# Finding the biaxial strain in the (0001) plane at which LiNbO2 (P6_3/mmc) reaches a target maximum zone-centre phonon frequency without LO shift

At which biaxial strain in the (0001) plane does the maximum zone-centre phonon frequency without LO shift of LiNbO2 (P6_3/mmc) reach 688.98 cm⁻¹, within 1.00 cm⁻¹? Calculations with PBE in VASP 6.6.1 answer this. Calculations can be done at -1, -0.5, 0, +0.5 and +1 % and at no other setting.

The search begins at 0 %, with a result of 685.97 cm⁻¹.
The result falls short of the target, and a single run gives no direction. A second run at -0.5 % yields 692.29 cm⁻¹.
The results for the adjacent settings -0.5 % and 0 % enclose 688.98 cm⁻¹, yet each lies outside the tolerance. The closest result belongs to 0 % and amounts to 685.97 cm⁻¹. Joining the two results by a straight line gives an estimate of about -0.24 % for the target.